Finding a crystal with a given minimum direct gap among crystals of space group P6_3

Which of 12 crystals of space group P6_3 has a minimum direct gap of 8.24 eV, within 0.10 eV? To find out, we calculate the minimum direct gap with HSE06@PBE in GPAW, one candidate at a time. The structures themselves come from an earlier relaxation with PBEsol, not from the method used for the properties. For each candidate we already know the mean atomic mass, as the following table shows.

```
candidate	mean atomic mass (u)
KGaSiO4	29
KGaSnO4	42
KGaGeO4	35
KAlSiO4	23
YH3O3	20
LiIO3	36
AgIO3	57
LuH3O3	32
SnSiO4	35
SiGeO4	27
SiCO4	17
Sn3N4	59
```

Among crystals of space group P6_3, earlier results show that the minimum direct gap is mostly smaller when the mean atomic mass is higher. This guided which candidate we tried. Our first choice is Sn3N4, with a calculated minimum direct gap of 1.31 eV. That lies below the target, so we move to SiCO4, which has a lower mean atomic mass of 17 u. The calculation gives 8.18 eV. This is the crystal we were looking for, so the search ends here after two runs.